# Which of the films that contain indium has the wanted ionisation energy

Which of 17 films that contain indium has an ionisation energy of 5.23 eV, within 0.06 eV? The ionisation energy is calculated for one candidate at a time. The calculations use LDA in SIESTA. Each candidate's band gap comes from an earlier calculation. The table gathers these values.

```
candidate             crystal structure                    film  band gap (eV)
GaInBiSb(11-20)                     R3m                   9.1 Å           0.47
GaInSbAs(11-20)                     R3m                   8.5 Å           0.83
In2CO(11-20)                      P-6m2                   3.9 Å           0.20
InAs(110)                   zinc blende                   4.4 Å           1.53
Al2Ga2In2Sb3As3(100)                  –  8 Å, Sb at the surface           0.42
Sc5InN6(100)                       C2/m                   6.8 Å           0.67
In3As2N(11-20)                     P3m1                   6.0 Å           0.32
Al2Ga2InP5(100)                    Imm2                   7.8 Å           1.05
InCuTe2(110)                      I-42d                   8.7 Å           0.80
In2SbAs(110)                          –  9 Å, As at the surface           0.66
ScInCdO4(11-20)                     R3m                   5.1 Å           1.43
In2O3(0001)                        R-3c                   4.9 Å           1.33
In2SbP(11-20)                      P3m1                   6.5 Å           0.60
InP(10-10)                     wurtzite                  14.6 Å           0.97
ScInN2(110)                      P4/mmm                   9.2 Å           0.20
InAlN2(110)                       I-42d                   6.6 Å           1.13
InSb(110)                   zinc blende                  11.4 Å           0.59
```

Earlier results for films that contain indium show a trend. Those with a larger band gap mostly have a higher ionisation energy. This guides the choice.

First comes In2SbAs(110). Its result is 4.98 eV.

Too low. The next candidate needs a larger band gap. That is GaInSbAs(11-20), at 0.83 eV. Its result is 4.86 eV.

GaInSbAs(11-20) shows the limits of the guide. Its result is further from the target. The band gap does not explain everything. The search goes on. Being too low, this calls for a candidate with a band gap that is larger. InAlN2(110), at 1.13 eV, gives 5.44 eV.

A straight line through the last two results puts the target at a band gap of about 1.02 eV. Among the crystals left, Al2Ga2InP5(100) comes nearest, at 1.05 eV. It gives 5.35 eV.

A linear estimate from the last two results gives a band gap of about 0.94 eV. InP(10-10) is nearest among those left. Its band gap is 0.97 eV, and it gives 5.23 eV.

This crystal meets the target of 5.23 eV. The search is complete.